Task: find the strain along [001] under uniaxial stress at which the density of Bi2SeO2 (I4/mmm) reaches 9.25 g/cm³ within 0.01 g/cm³, using PBE calculations in Quantum ESPRESSO. Runs can be made at -1.5, -0.75, 0, +0.75 and +1.5 % only.

First, at 0 %, the result is 9.20 g/cm³.
The current value is too low. As stretching a crystal usually lowers its density, -1.5 % is the setting to try next. It gives 9.29 g/cm³.
Drawing a straight line through the last two results gives roughly -0.83 %. The closest setting, -0.75 %, yields 9.25 g/cm³.
This lies within the tolerance. Done after three runs.